Which of 8 crystals of space group P3m1 that contain platinum has an elastic constant C12 of 104.05 GPa, within 3.00 GPa? We answer this by calculating candidates one by one with PBEsol in the unnamed plane-wave code.

Earlier calculations provide the formation energy of each candidate, and we list these values here.

```
candidate  formation energy (eV/atom)
Pt2RhIr                          0.03
Ti2AlPt                         -0.45
Al3CuPt                         -0.60
Cu3AgPt2                        -0.06
AlCuPt2                         -0.32
AlCuPt                          -0.34
CuPtIrRu                         0.07
Al2CuPt                         -0.26
```

Since earlier results for crystals of space group P3m1 that contain platinum show that a higher formation energy mostly goes with a higher elastic constant C12, this trend serves as a guide in the search.

Starting with Pt2RhIr, we obtain 218.94 GPa. The value lies above the target, so the next candidate should have a lower formation energy. We choose Al3CuPt (-0.60 eV/atom) and obtain 92.64 GPa. From a linear estimate based on the last two candidates, a formation energy of about -0.54 eV/atom should meet the target. The nearest remaining crystal is Ti2AlPt, with -0.45 eV/atom, and its result is 117.53 GPa. A search of this kind can end without a result, and this one did. The rule that steered the search, together with the values already obtained, places the wanted formation energy between -0.60 eV/atom and -0.45 eV/atom. None of the remaining candidates lies in that interval, and the closest result, 92.64 GPa, belonged to Al3CuPt.